We want to find, among 10 point defects in crystals that contain zirconium, a crystal with a defect formation energy of 5.658 eV, allowing 0.200 eV either way. The defect formation energy is calculated one candidate after another with rVV10 in the unnamed code.

The maximum shift of a host atom of every candidate is already known from earlier calculations, and the values are collected in the following table.

| candidate | crystal structure | defect | max. shift of a host atom (Å) |
|---|---|---|---|
| Zr3Te2Se4 | P3m1 | Te vacancy (site 1 of 2), cell of 35 atoms | 0.076 |
| ZrTaSn2Se8 | P2/m | Zr interstitial, cell of 37 atoms | 0.438 |
| Zr3WSe6S2 | P3m1 | Se vacancy (site 3 of 6), cell of 35 atoms | 0.560 |
| ZrSnSe2S2 | P3m1 | Sn-on-Se antisite (next to 3 Sn), cell of 24 atoms | 0.122 |
| ZrSnS4 | P2/m | Zr vacancy, cell of 23 atoms | 0.859 |
| Zr2Hf3Se7S3 | P3m1 | Zr vacancy (site 1 of 2), cell of 59 atoms | 0.886 |
| ZrMoTe4 | P2_1/m | Te vacancy (site 4 of 4), cell of 23 atoms | 0.204 |
| ZrHfTe2Se2 | P2/m | Kr interstitial, cell of 25 atoms | 1.578 |
| ZrPtTeS3 | P3m1 | Te vacancy, cell of 23 atoms | 0.135 |
| Zr2TiSe4S2 | P3m1 | Zr vacancy (next to 3 S and 3 Se), cell of 35 atoms | 1.102 |

Earlier results give a useful hint here. For point defects in crystals that contain zirconium, a larger maximum shift of a host atom mostly goes together with a higher defect formation energy, so we can use the maximum shift of a host atom of each candidate to guide the choice. Beginning with the Se vacancy in Zr3WSe6S2, we find 2.293 eV. That falls short, so we pick a candidate with a larger maximum shift of a host atom, namely the Zr vacancy in Zr2TiSe4S2 (1.102 Å), which yields 6.059 eV. Joining the last two results by a straight line, we expect the target near a maximum shift of a host atom of 1.044 Å. The closest remaining candidate is the Zr vacancy in Zr2Hf3Se7S3, at 0.886 Å, which yields 5.552 eV. This crystal is therefore the one we were looking for.